The question is which pressure brings the transverse speed of sound of InN (wurtzite) to 2.76 km/s, within 0.01 km/s. Each run uses PBEsol in Quantum ESPRESSO. The search is limited to runs at 0, 1.5, 3 and 4.5 GPa.

The first run, at 3 GPa, gives 2.73 km/s. One run cannot tell which way raises the value. A run at 0 GPa gives 2.79 km/s. The last two runs, joined by a straight line, point to about 1.5 GPa. 1.5 GPa is the closest available and gives 2.76 km/s. That is close enough to 2.76 km/s, within tolerance, so no further run is made.

The runs above, in sequence:

| pressure (GPa) | transverse speed of sound (km/s) |
|---|---|
| 3 | 2.73 |
| 0 | 2.79 |
| 1.5 | 2.76 |